12 crystals that contain titanium. Looking for a density of states at the Fermi level of 0.631 states/eV per atom (within 0.030 states/eV per atom). One calculation per candidate, PBEsol in CP2K. Candidates and their mean atomic mass, known in advance:

```
candidate    structure  mean atomic mass (u)
TiSi2             Fddd                  34.7
TiCu            P4/nmm                  55.7
Ti3Co3SiGe2      P-62m                  54.9
TiN          rock salt                  30.9
Ti3Ni3SiGe2      P-62m                  54.8
TiTa              Cmmm                 114.4
HfTiGe2         P2_1/m                  92.9
ZrTiSi4           Amm2                  41.9
Ti3Mo3SiGe2      P-62m                  67.2
Ti3W3SiGe2       P-62m                  96.5
HfTi2NiSi4          Pm                  55.7
LiTiO2            R-3m                  21.7
```

We pick using a trend seen before in crystals that contain titanium. Those with a higher mean atomic mass mostly have a higher density of states at the Fermi level. The trend is not assumed beyond crystals that contain titanium. TiN first. Result: 0.401 states/eV per atom. This is below the target, so a crystal with a higher mean atomic mass is next: ZrTiSi4, with 41.9 u. It gives 0.198 states/eV per atom. ZrTiSi4 moved away from the target, against the rule of thumb. So mean atomic mass is not all that counts. Search continues. Under target, so higher mean atomic mass next. Candidate Ti3Mo3SiGe2, mean atomic mass 67.2 u. Result: 0.836 states/eV per atom. Over target, so lower mean atomic mass next. Candidate Ti3Ni3SiGe2, mean atomic mass 54.8 u. Result: 0.658 states/eV per atom. This crystal is the one we wanted. Search done after four runs.